The aim was to find the biaxial strain in the (110) plane at which the minimum direct gap of ZrHfTi2O8 (P-4m2) reached 2.361 eV, within 0.007 eV. This was answered with AM05 calculations in SIESTA. Only the settings -2.4, -1.6, -0.8 and 0 % were available for the runs.

At 0 %, the first run gave 2.441 eV.

After the first run at an extreme setting gave a value that was too high, the search was limited to settings on one side. The result for -1.6 % was 2.357 eV. Target met: 2.357 eV at -1.6 %, after two runs.